At what share of O replaced by N is the density of states near the Fermi level of TiW2MoO8 (Cm) equal to 0.20 states/eV per atom, within 0.01 states/eV per atom? We answer with r2SCAN runs in the unnamed plane-wave code. Only the settings 0, 4.17, 6.25 and 12.5 % can be used for runs.

The first run, at 12.5 %, gives 0.16 states/eV per atom. The first run, at an end of the range, falls short, so the remaining candidates all lie on one side of it. The next, 6.25 %, yields 0.20 states/eV per atom. The result meets the target 0.20 states/eV per atom within the tolerance, so no further run is needed.